# A crystal with a given elastic constant C13 among crystals of space group P-42m

Among 9 crystals of space group P-42m, we look for one with an elastic constant C13 of 134.07 GPa, to within 4.00 GPa. Candidates are calculated one after another with PBEsol in Quantum ESPRESSO. Earlier calculations give the formation energy of each candidate:

```
candidate,formation energy (eV/atom)
In4SbAs2P,-0.14
ScAlGa2N4,-1.04
YAl2GaN4,-1.13
Al4SbAs2P,-0.36
Ga4SbAs2P,-0.25
B4AsPN2,-0.18
YAl2InN4,-1.02
YAlGa2N4,-0.91
AlGaIn2Sb4,-0.08
```

The choice of candidate rests on a trend from earlier results for crystals of space group P-42m. Those with a higher formation energy mostly show a lower elastic constant C13.

Starting with AlGaIn2Sb4, the elastic constant C13 comes out as 35.07 GPa.

The value falls short of the target. A crystal with a lower formation energy is next, YAl2InN4 with −1.02 eV/atom, and it gives 132.73 GPa.

Its value matches the target of 134.07 GPa within the tolerance, so this is the crystal we were looking for.